## Searching among crystals that contain lithium for a chosen effective hole mass

The target is an effective hole mass of 1.934 mₑ, with a tolerance of 0.050 mₑ, and the candidates are 9 crystals that contain lithium. Their effective hole mass is calculated one by one with AM05 in VASP 6.6.1. Structural relaxation had been carried out with PBE before the properties were calculated. For each candidate, the band gap is already known from earlier calculations. These values are listed below.

<table>
<tr><th>candidate</th><th>structure</th><th>band gap (eV)</th></tr>
<tr><td>Li2GaInO4</td><td>P-6m2</td><td>2.1</td></tr>
<tr><td>Li2GeSe3</td><td>Cc</td><td>1.6</td></tr>
<tr><td>LiV2HO6</td><td>R3</td><td>2.2</td></tr>
<tr><td>LiNbO3</td><td>R3c</td><td>3.5</td></tr>
<tr><td>LiTa2HO6</td><td>R3</td><td>3.3</td></tr>
<tr><td>Li2GeSeS2</td><td>Cc</td><td>1.9</td></tr>
<tr><td>Li3AgB4C4</td><td>P2/m</td><td>0.5</td></tr>
<tr><td>Li2GaInO4</td><td>C222_1</td><td>2.3</td></tr>
<tr><td>Li4AlGa2InO8</td><td>C2</td><td>2.8</td></tr>
</table>

Earlier results for crystals that contain lithium indicate that a larger band gap mostly goes together with a larger effective hole mass. The choice of candidates was based on this.

Starting with Li2GaInO4 (P-6m2), the calculated effective hole mass is 1.475 mₑ.

As this is below the target, the next candidate is Li4AlGa2InO8, whose band gap of 2.8 eV is larger. Its calculation yields 1.800 mₑ.

The last two results define a straight line that reaches the target at a band gap of about 3.1 eV. Of the candidates not yet calculated, LiTa2HO6 (3.3 eV) is closest, and its result is 1.899 mₑ.

With this result the search is complete: this crystal is the one that was looked for, and it took three runs to find it.